## Which biaxial strain in the (010) plane gives MgZnSeS (Pmm2) the minimum direct gap we want?

Using GLLB-SC in GPAW 26.7.0, I look for the biaxial strain in the (010) plane at which the minimum direct gap of MgZnSeS (Pmm2) equals 3.41 eV, within 0.02 eV. I took crystal structures that had already been relaxed with PBEsol. Runs are available at 0, +0.8, +1.6 and +2.4 % and at no other setting.

The first calculation is at 0 %. It gives 3.75 eV.

My first run already used a setting at one end of the range, and its value came out too high. That leaves only settings on one side, so I try +0.8 % next. It gives 3.72 eV.

I moved in the right direction but fell short, so the next run is at +2.4 %, further on. It gives 3.42 eV.

That is within the tolerance, which ends the search.